A search among crystals of space group C2/m that contain chlorine for a given band gap

Among 11 crystals of space group C2/m that contain chlorine, the target is a band gap of 6.50 eV to within 0.10 eV. Calculations use HSE06@PBE in GPAW and treat one candidate at a time. Crystal structures were taken from earlier PBE+D3(BJ) relaxations.

Known values of mean atomic mass for all candidates:

```
candidate    mean atomic mass (u)
YCl3                         48.8
Mg2BrCl3                     39.1
LiBiCl4                      59.6
MgCdCl4                      46.4
GaCl3                        44.0
Cd2HgCl6                     70.9
AlCl3                        33.3
ZnCdCl4                      53.3
CdHgCl4                      75.8
Hg3Bi2S2Cl8                  91.2
AlAgCl4                      46.1
```

The search draws on a trend seen earlier for crystals of space group C2/m that contain chlorine: a higher mean atomic mass mostly comes with a smaller band gap.

The search begins with Hg3Bi2S2Cl8, which gives 3.98 eV.

The result falls short of the target. Moving to a lower mean atomic mass, we take ZnCdCl4 (53.3 u), which gives 4.95 eV.

To bring the value up, AlCl3 is chosen for its lower mean atomic mass of 33.3 u. It yields 6.59 eV.

The search therefore ends: this is the crystal sought.